## Screening crystals that contain tungsten for a target formation energy

Which of 12 crystals that contain tungsten has a formation energy of -0.8650 eV/atom within 0.0100 eV/atom? Candidates calculated in turn with PBE+D3(BJ) using GPAW. Volume per atom for each candidate, from earlier calculations:

```
candidate,volume per atom (Å³)
TaWMo2Se8 (P-6m2),20.13
WSeS (R3m),18.48
NbWMoS6 (Cm),17.47
V3WSe4S4 (P-6m2),18.09
TiWSe4 (P-6m2),20.36
W2MoSnS8 (P3m1),18.38
VWMo2Se8 (P-6m2),19.58
WMo3Se3S5 (P3m1),18.14
HfWTeS3 (P-6m2),20.34
TiW3Se5S3 (P3m1),19.10
VWS4 (P-3m1),16.96
Ta2ReWS8 (Pmm2),17.83
```

Among crystals that contain tungsten, those with a larger volume per atom have mostly had a higher formation energy in earlier results, so the search uses volume per atom as a guide. Start with TiW3Se5S3: -0.7952 eV/atom. Above target, so smaller volume per atom next: WSeS, volume per atom 18.48 Å³, gives -0.7581 eV/atom. Away from the target with WSeS, contrary to what volume per atom suggested. Continuing the search. Because the result is too high, NbWMoS6 is calculated next. Its volume per atom of 17.47 Å³ is smaller, and it yields -1.0583 eV/atom. A line through the last two points gives volume per atom near 18.12 Å³. WMo3Se3S5, at 18.14 Å³, is nearest. Result -0.8703 eV/atom. This is the crystal sought. Search closed.